### Volume per atom of LiMn3Fe2O8 (R3m) as a function of pressure

The task is to locate the pressure for which the volume per atom of LiMn3Fe2O8 (R3m) equals 9.29 Å³, with a tolerance of 0.01 Å³. All runs use PBEsol in VASP. Runs can be carried out at 0, 1.5, 3 and 6 GPa, and at no other settings.

For the first run, at 0 GPa, the value obtained is 9.44 Å³.

As the result is too high and pressure lowers the volume per atom, the search moves to 1.5 GPa. That run gives 9.36 Å³.

A linear estimate based on the last two results gives about 2.8 GPa. At 3 GPa, the nearest available setting, the value is 9.29 Å³.

In total three runs were needed, as this result falls within the tolerance.